For ZrTi2VSi4 (Pmmm), find the pressure at which the volume per atom comes to 14.91 Å³ within 0.06 Å³. Each run is a calculation with r2SCAN in VASP. Runs can be done only at 0, 3, 6 and 12 GPa.

To begin, 6 GPa is tried, giving 14.31 Å³.
The value so far is too low. Since pressure lowers the volume per atom, the next setting is 3 GPa, which gives 14.60 Å³.
A straight line through the last two runs reaches the target at about -0.2 GPa. The nearest available setting is 0 GPa, which gives 14.92 Å³.
The search therefore ends here, after three runs, with a result close enough to 14.91 Å³.

Listed below, in order of execution, are the runs described so far.

```
pressure (GPa)  volume per atom (Å³)
6                              14.31
3                              14.60
0                              14.92
```